This section determines the biaxial strain in the (110) plane at which the mean nearest-neighbour distance of CuPN2 (I-42d) reaches 1.7255 Å, within 0.0020 Å. The answer is obtained from LDA calculations in CP2K 2026.2. The available runs are restricted to the settings -2.4, -1.6, -0.8 and 0 %.

The first run, at 0 %, gives 1.7455 Å.

The last value was too high. Because stretching a crystal usually moves its atoms apart, the search continued at −0.8 %, where the value is 1.7372 Å.

The last two results, joined by a straight line, reach the target at roughly −1.93 %. At −1.6 %, the nearest available setting, the result is 1.7292 Å.

The last change went the right way but fell short, so the next run is made further on, at −2.4 %. It gives 1.7216 Å.

Neither −2.4 % nor −1.6 %, which are neighbours among the available settings, gives a result within the tolerance, although the target of 1.7255 Å lies between them. The nearest is −1.6 % with 1.7292 Å. Interpolating linearly, the target would be reached at about −1.99 %.

All calculations are collected in the following table, in order of execution.

| strain (%) | mean nearest-neighbour distance (Å) |
|---|---|
| 0 | 1.7455 |
| −0.8 | 1.7372 |
| −1.6 | 1.7292 |
| −2.4 | 1.7216 |